For NbBr2Cl2 (Cm), the pressure giving a mean nearest-neighbour distance of 2.4420 Å (within 0.0010 Å) is determined by a series of PET-OMat-S+D3(BJ) runs in UPET 0.3.1. Calculations are available for 0, 1.5, 3 and 6 GPa only.

At 0 GPa, the first run yields 2.4538 Å. It is known that pressure usually brings the atoms closer together. As the current value is too high, 3 GPa is run next and gives 2.4384 Å. As the target falls between the values obtained at 0 GPa and 3 GPa, 1.5 GPa is chosen next, lying between them. The result is 2.4458 Å. The search ends without a match. Between the adjacent settings 1.5 GPa and 3 GPa the target of 2.4420 Å is crossed, but both results are outside the tolerance. The nearest is 3 GPa with 2.4384 Å, and interpolation suggests about 2.3 GPa.